Calculations with r2SCAN in VASP 6.6.1 are used to track down the strain along [111] under uniaxial stress at which the phonon-limited hole mobility at 300 K across the stress of GaAs (zinc blende) comes to 1061.4 cm²/(V s), allowing a margin of 30.0 cm²/(V s). Mobilities combine HSE06 bands (VASP) with GGA electron–phonon couplings (Quantum ESPRESSO). Runs are available at 0, +1.2, +2.4 and +3.6 % and at no other settings.

The first run, at 0 %, gives 417.1 cm²/(V s).
Since the opening run was already at an extreme setting and fell short, the search could only move in one direction from there. It turned next to +2.4 %, which yields 916.9 cm²/(V s).
A linear estimate from the last two runs points to roughly +3.1 %, so the next run uses the nearest available setting, +3.6 %, and yields 1044.3 cm²/(V s).
The result sits close enough to the target to count as a hit, and the search finishes after three runs.